Among 11 crystals of three elements, the aim is to find one with a density of 6.21 g/cm³, within 0.20 g/cm³, by calculating the density with SevenNet-0 in SevenNet 0.13.0 for one candidate after another. Listed below is the mean atomic mass of every candidate, which is known in advance.

| candidate | structure | mean atomic mass (u) |
|---|---|---|
| Zn3CdSe4 | P-43m | 78.05 |
| BeAgPt2 | Heusler | 126.76 |
| TiFe2Sn | Heusler | 69.57 |
| NbFeO4 | Cmmm | 35.46 |
| ZrPtSi | P4_2/mmc | 104.80 |
| InCuF4 | R-3m | 42.39 |
| LiTaO3 | P4mm | 47.18 |
| Si3Ge5Sn2 | P3m1 | 68.48 |
| VWSi2 | Pmc2_1 | 72.74 |
| In2CoAu | Cmmm | 121.39 |
| Mg2RuO4 | Cmce | 30.53 |

Since earlier results for crystals of three elements show a higher mean atomic mass mostly going with a higher density, the candidates are chosen accordingly.

The first candidate is ZrPtSi, and its density comes out as 8.90 g/cm³. That is too high, so a crystal with a lower mean atomic mass comes next: VWSi2, whose mean atomic mass is 72.74 u. It gives 8.76 g/cm³. Next, because the value is too high, comes InCuF4, whose mean atomic mass of 42.39 u is lower. Its result is 5.51 g/cm³. Linear estimation from the last two results suggests a mean atomic mass of about 48.93 u. Nearest among those left is LiTaO3, with 47.18 u, which gives 6.19 g/cm³. Since this is within the tolerance of the target value, this crystal is the one that was looked for, found after four runs.